The transverse speed of sound of crystals that contain silicon: locating a target value

Exercise: which of 9 crystals that contain silicon has a transverse speed of sound of 3.73 km/s, within 0.10 km/s? The transverse speed of sound is calculated with r2SCAN+D3(BJ) in VASP, one candidate at a time. Each candidate's volume per atom is known from earlier calculations and is shown in the table.

```
candidate             volume per atom (Å³)
Si2GeC (I-42d)                       14.78
Si2SnC (I-42d)                       16.76
Mg2Si (antifluorite)                 20.72
Sr2Si (antifluorite)                 36.42
Si4GeSnC2 (I-4)                      15.78
SiC (zinc blende)                    10.23
Ca2Si (antifluorite)                 30.12
MgSiAs2 (I-42d)                      22.99
Ba2Si (antifluorite)                 42.36
```

To choose, we look at earlier results for crystals that contain silicon. There, a lower transverse speed of sound mostly goes with a larger volume per atom.

1. First we calculate Mg2Si. This gives 5.12 km/s.
2. We are too high. A crystal with a larger volume per atom should help. Ca2Si has 30.12 Å³ and gives 3.80 km/s.

So this is the crystal we wanted. The search took two runs.